Using PET-OMAD-S+D3(BJ) in UPET 0.3.1, we search for the pressure at which the volume per atom of C11F7 (C2/m) comes to 12.821 Å³, allowing a deviation of 0.200 Å³. Our calculations admit no settings other than 0, 2, 4 and 8 GPa.

We start the search at 4 GPa, which gives 10.420 Å³.

The value so far is too low. Since pressure lowers the volume per atom, the next run moves to 0 GPa, which gives 12.789 Å³. This lies within the tolerance, and the search ends after two runs.